Which of 12 crystals that contain aluminium reaches a minimum direct gap of 1.71 eV, within 0.20 eV? To answer this, I computed the minimum direct gap of one candidate at a time with mBJ in VASP. For the geometries, I used structures relaxed beforehand with a different method, PBEsol. The candidates and their known mean atomic masses are shown in the table below.

```json
[
  {"candidate": "ScAlInN3", "structure": "I4mm", "mean atomic mass (u)": 38.13},
  {"candidate": "YAl2N3", "structure": "Immm", "mean atomic mass (u)": 30.82},
  {"candidate": "Al2O3", "structure": "Pnma", "mean atomic mass (u)": 20.39},
  {"candidate": "Al2BN3", "structure": "Immm", "mean atomic mass (u)": 17.80},
  {"candidate": "AlGa3In2N6", "structure": "P3m1", "mean atomic mass (u)": 45.82},
  {"candidate": "ZnAlGaO4", "structure": "R3m", "mean atomic mass (u)": 32.30},
  {"candidate": "ScAl2GaN4", "structure": "P2/m", "mean atomic mass (u)": 28.08},
  {"candidate": "AlGaO3", "structure": "Cm", "mean atomic mass (u)": 28.94},
  {"candidate": "AlGaO3", "structure": "R3c", "mean atomic mass (u)": 28.94},
  {"candidate": "AlTlSe2", "structure": "I4/mcm", "mean atomic mass (u)": 97.33},
  {"candidate": "AlGa2In3N6", "structure": "P31m", "mean atomic mass (u)": 49.58},
  {"candidate": "Al2GaP3", "structure": "I-4m2", "mean atomic mass (u)": 36.10}
]
```

Within crystals that contain aluminium, earlier calculations show that the minimum direct gap mostly moves against the mean atomic mass, such that a higher mean atomic mass means a smaller minimum direct gap. The search followed this trend.

1. The first candidate was AlGaO3 (Cm), for which I obtained a minimum direct gap of 5.43 eV.
2. That is too high. Moving to a higher mean atomic mass, I calculated AlTlSe2, whose mean atomic mass is 97.33 u, and found 1.03 eV.
3. This is too low, so I turned to a crystal with a lower mean atomic mass: AlGa3In2N6, whose mean atomic mass is 45.82 u. It gave 1.69 eV.

The crystal thus meets the criterion, and the search was complete after three runs.